Among 10 crystals that contain selenium, I looked for one with a density of 5.641 g/cm³, within 0.100 g/cm³, calculating the density with MACE-MPA-0 in MACE for one candidate at a time.

Each candidate's mean atomic mass, known in advance, is given below:

```
candidate,structure,mean atomic mass (u)
Sn2TeSe,P-6m2,111
Al3InSe4,Pm-3m,64
Al3CuP2Se2,P-4m2,46
In2CdTe2Se2,C2,108
Pb6TeSe2S3,P4/mmm,135
Mg3Zn2CdSe6,P3m1,66
Na2CeYSe4,C2/m,74
CuGeBiSe,R3m,106
ZnCu2GeSe4,I-42m,73
Mg3SeS2,P-3m1,36
```

To choose the next candidate, I relied on earlier results for crystals that contain selenium: those with a higher mean atomic mass mostly show a higher density.

Starting with Pb6TeSe2S3, I obtained a density of 7.541 g/cm³. That is too high, so I took a crystal with a lower mean atomic mass next: CuGeBiSe, with a mean atomic mass of 106 u. It gave 6.601 g/cm³. The last two results, taken on a straight line, point to a mean atomic mass of about 76 u. With 74 u, Na2CeYSe4 comes nearest of the remaining candidates, and its result was 4.494 g/cm³. I regret that the search ended without finding a crystal that meets the requirement. By the rule that guided it and by the results obtained, the mean atomic mass of the wanted crystal should fall between 74 u and 106 u. No untried candidate lies in that interval. Of all the crystals computed, CuGeBiSe came closest, with 6.601 g/cm³.